### Search over pressure for a chosen mean nearest-neighbour distance of Y3AlO6 (R3)

The question was at which pressure the mean nearest-neighbour distance of Y3AlO6 (R3) would be 1.9809 Å, with a tolerance of 0.0030 Å. It was answered by runs with PBEsol in Quantum ESPRESSO 7.5. At no setting other than 0, 3, 6, 9 and 12 GPa was a run possible.

At 0 GPa, the starting point, the result was 2.0322 Å. It was known that pressure usually brings the atoms closer together. As the value was too high, 6 GPa was chosen next, and it gave 2.0046 Å. A straight line through the last two runs reached the target at about 11.2 GPa. The nearest available setting, 12 GPa, gave 1.9804 Å. This lay within the tolerance, and no further settings were tried.